# Finding the strain along [0001] under uniaxial stress that gives CuAgAu4Sn6 (P3m1) a target volume per atom

Task: find the strain along [0001] under uniaxial stress at which the volume per atom of CuAgAu4Sn6 (P3m1) reaches 21.827 Å³, within 0.009 Å³. Each run calculates the volume per atom with PBEsol in VASP. Only the settings 0, +0.5, +1 and +1.5 % are available for runs.

Starting at +1 %, the result is 21.849 Å³. With the value too high, the search moves toward 0 % because stretching a crystal usually gives it more volume. That run gives 21.758 Å³.

Next run at +0.5 %, between 0 % and +1 %, which bracket the target. It gives 21.804 Å³. No setting meets the tolerance. +0.5 % and +1 % are neighbours whose results bracket 21.827 Å³, and the closer of the two is +1 % at 21.849 Å³. Linear interpolation places the target near +0.76 %.

The complete list of runs, in chronological order, is as follows.

```
strain (%)  volume per atom (Å³)
1                         21.849
0                         21.758
0.5                       21.804
```